The question here is the share of Pt replaced by Ru at which the lattice parameter a of Pt (fcc) comes to 3.80 Å, within 0.01 Å. It is answered by calculations with PBEsol in VASP 6.6.1. Calculations can be done at 0, 25, 50, 75 and 100 % and at no other setting.

Starting at 0 %, the result is 3.92 Å. A value that is too high at the outermost setting leaves a single direction open. The search therefore continues with 50 % and obtains 3.84 Å. A linear estimate from the last two runs puts the target at about 75 %. The nearest available setting, 75 %, gives 3.80 Å. With this value the target of 3.80 Å is met, and no further run is needed.